### Searching crystals of four elements for a target band gap

The question is which of 12 crystals of four elements has a band gap of 3.84 eV, within 0.20 eV. The band gap is calculated with HSE06 in VASP 6.6.1, one candidate at a time. The input structures had been relaxed with r2SCAN. Each candidate has a known mean atomic mass. These values are listed here.

```
candidate	mean atomic mass (u)
NaTi2BiO6 (P4mm)	42.4
YScInN3 (Imm2)	48.5
BaSrHgP2 (Cmc2_1)	97.5
KGaSiO4 (P6_3)	28.7
ScAlCd4O7 (P6_3/mmc)	48.7
GaIn3Te2Se2 (C2)	103.4
BaSrAs2O6 (Cm)	47.1
Cr4CdCoO8 (F-43m)	36.2
LaSc6GaN8 (C2/m)	36.9
Ba2RuSnO6 (P4/mmm)	59.0
Zn6TeSeS4 (P3m1)	60.6
InB5Sb4As2 (P3m1)	67.1
```

Earlier results for crystals of four elements show a trend. Those with a higher mean atomic mass mostly have a smaller band gap. This trend guides the choice of candidates. For BaSrAs2O6, the first candidate, the band gap is 2.31 eV. This is too low. So a crystal with a lower mean atomic mass is next: Cr4CdCoO8, with 36.2 u. It gives 4.00 eV. This crystal reaches 3.84 eV within the tolerance. The search stops here.